Question: which of 12 crystals that contain iron has a maximum atomic spin moment of 3.2 μB, within 0.1 μB? The maximum atomic spin moment is calculated with OFR2 in VASP 6.6.1, one candidate at a time. The crystal structures were relaxed beforehand with r2SCAN.

Known densities of states near the Fermi level of the candidates, from earlier calculations:

```
candidate     structure  DOS within 0.2 eV of the Fermi level (states/eV per atom)
MnFe7             Fm-3m                                                      0.964
Fe7Co             Fm-3m                                                      1.118
Fe7Cu             Fm-3m                                                      0.924
Ba2Fe2H2Se2O     I4/mmm                                                      0.337
Ba2Fe2Se2OF2     I4/mmm                                                      0.334
BaYFe2O5         P4/mmm                                                      0.429
TlFeAg2S4           I-4                                                      0.340
Fe7Ru             Fm-3m                                                      1.369
CaYFe2O5         P4/mmm                                                      0.391
TaFePb2O6        P4/mmm                                                      0.250
Al3Fe4           I4/mmm                                                      0.447
Fe7Ni             Fm-3m                                                      1.113
```

Earlier results for crystals that contain iron show that those with a higher density of states near the Fermi level mostly have a smaller maximum atomic spin moment. This guides the choice. For Fe7Ru, the first candidate, the maximum atomic spin moment is 2.8 μB. The value falls short of the target, so the choice moves to a lower density of states near the Fermi level. MnFe7 (0.964 states/eV per atom) gives 3.3 μB. That is the crystal we were looking for, found after two runs.